# HfTiSi2 (Pmc2_1): finding the biaxial strain in the (001) plane that gives the wanted mean nearest-neighbour distance

This entry records a search over biaxial strain in the (001) plane for HfTiSi2 (Pmc2_1). The target is a mean nearest-neighbour distance of 2.5676 Å, within 0.0020 Å, and each run is a PBE calculation in VASP 6.6.1. The available runs cover -1, 0, +1 and +2 % and nothing in between.

I start at 0 % and get 2.5379 Å. At this point the value was too low, and it is known that stretching a crystal usually moves its atoms apart. Following that, I tried +1 %, which gave 2.5522 Å.

By a linear estimate from the last two runs, the target lies near +2.1 %. I run the closest available setting, +2 %, and get 2.5669 Å. That is close enough, so no further runs were needed.